At which biaxial strain in its plane does the maximum zone-centre phonon frequency without LO shift of In2TeSe (single layer) reach 206.11 cm⁻¹, within 0.40 cm⁻¹? Calculations with r2SCAN+SOC in the unnamed plane-wave code answer this. Runs could be performed at 0, +0.75, +1.5 and +2.25 % and at no other settings.

Starting at 0 %, the value obtained is 211.74 cm⁻¹. With the first run placed at the extreme end of the range and its result too high, the search could only move in one direction. +0.75 % was therefore tried next, giving 209.04 cm⁻¹. Drawing a straight line through the last two results puts the target near +1.56 %, so the next run is at +1.5 %, the closest setting available. It gives 206.35 cm⁻¹. The result falls within the tolerance, which concluded the search.